### Adjustment of strain along [001] under uniaxial stress toward a set uniaxial stress for NaSr2SiI (P4mm)

The uniaxial stress of NaSr2SiI (P4mm) was to be brought to -0.3 GPa, within 0.1 GPa, by choosing the strain along [001] under uniaxial stress. Each run used PET-OMat-S in UPET 0.3.1. Runs were possible only at -2, -1, +1 and +2 %.

The first run, at +1 %, gave 0.2 GPa. The value so far was too high. Since more stretching needs more tensile stress, the next run used -2 %, which gave -0.5 GPa.

From a straight line through the last two points, the target lay at about -1.1 %. A run at the nearest available setting, -1 %, returned -0.2 GPa. This was close enough to -0.3 GPa to end the search. In total it took three runs.